For Si (diamond), we are looking for the thickness of a hydrogen-capped film with (111) faces that gives a minimum direct gap of 2.208 eV within 0.009 eV. Each run is an SCAN calculation in GPAW 26.7.0. The available settings are 9.4, 12.6, 15.7 and 18.8 Å, and nothing in between can be run.

The first run, at 12.6 Å, gives 2.132 eV.

This falls short of the target, and a single run gives no direction, so we added a run at 9.4 Å. The result is 2.202 eV.

This is close enough to the target of 2.208 eV, and we stop after two runs.